# Which of the crystals of space group Cm has the desired effective electron mass

Which of 11 crystals of space group Cm has an effective electron mass of 0.08 mₑ, within 0.02 mₑ? To answer this, r2SCAN calculations are run in the unnamed code on one candidate after another. Structural relaxation had been carried out with PBE before the properties were calculated.

The band gap of each candidate, known from earlier calculations, is listed in the table below.

| candidate | band gap (eV) |
|---|---|
| YScAlInN4 | 2.0 |
| Sc2Al3BN6 | 3.0 |
| Al2Ga2InAs2P3 | 1.6 |
| Al2Ga3InN6 | 2.1 |
| GaIn5P6 | 1.0 |
| Na4SiGeS4O2 | 3.1 |
| MgZn3O4 | 1.7 |
| MgSnBi2O6 | 3.2 |
| Al3In2BN6 | 2.0 |
| Mg2Al3InO8 | 3.5 |
| Al2SiGeO7 | 4.2 |

For crystals of space group Cm, it is known from earlier results that the band gap and the effective electron mass mostly rise together: those with a larger band gap tend to have a larger effective electron mass. This served as a guide in choosing.

The search begins with Al3In2BN6, for which the calculation gives 0.24 mₑ. As this is above the target, the next candidate is GaIn5P6, whose band gap of 1.0 eV is smaller. Its calculation yields 0.07 mₑ. The result agrees with the target of 0.08 mₑ within the tolerance, and the search among the crystals ends here.